## Search among films with (11-20) faces for a target ionisation energy

Among 12 films with (11-20) faces, I searched for one whose ionisation energy equals 5.1 eV to within 0.1 eV, using LDA calculations in GPAW, one candidate at a time. The crystal structures had been relaxed with PBEsol before these calculations. From earlier calculations, I have the following values of band gap for the candidates.

```
candidate         crystal structure                   film  band gap (eV)
HgCdSe2(11-20)                 P3m1                  8.7 Å          1.053
SrZnCdAs2(11-20)               P3m1                  8.6 Å          0.474
MgZnSe2(11-20)                 P3m1                  4.1 Å          2.985
AlGaSbP(11-20)                 P3m1                  8.2 Å          1.157
InAuTe2(11-20)                 P3m1                  9.1 Å          0.853
Na4H2ICl(11-20)                   –  7 Å, I at the surface          3.142
GaP(11-20)                 wurtzite                  7.7 Å          1.697
Zn2HgTe3(11-20)                P3m1                  8.8 Å          1.210
In2PN(11-20)                    R3m                  5.7 Å          0.381
AlInP2(11-20)                   R3m                  6.0 Å          0.518
Mg2BrCl3(11-20)               P-6m2                  4.3 Å          3.296
TaAgO3(11-20)                  R-3c                  8.2 Å          1.635
```

To choose among the candidates, I relied on earlier results for films with (11-20) faces: in these, the ionisation energy is mostly higher where the band gap is larger.

The ionisation energy of AlGaSbP(11-20), the first candidate, is 5.3 eV. The value is above the target. Moving to a smaller band gap, I calculated InAuTe2(11-20), whose band gap is 0.853 eV, and found 5.1 eV. The search therefore ends here, with this crystal as the one sought.